Strain along [1-100] under uniaxial stress needed for a given volume per atom in Ti2MoCN2 (P-3m1)

Which strain along [1-100] under uniaxial stress gives Ti2MoCN2 (P-3m1) a volume per atom of 10.000 Å³, within 0.006 Å³? Runs with r2SCAN in VASP settle it. The available settings are 0, +0.8, +1.6 and +2.4 %, and no others can be run.

The first run, at 0 %, gives 9.885 Å³. So far the result is too low. Because stretching a crystal usually gives it more volume, the search moves to +0.8 %, which gives 9.924 Å³. A straight line through the last two runs reaches the target at about +2.36 %. The nearest available setting is +2.4 %, which gives 10.001 Å³. Close enough to the target. Search finished after three runs.

All runs described above are collected here in the order of execution.

```
strain (%),volume per atom (Å³)
0,9.885
0.8,9.924
2.4,10.001
```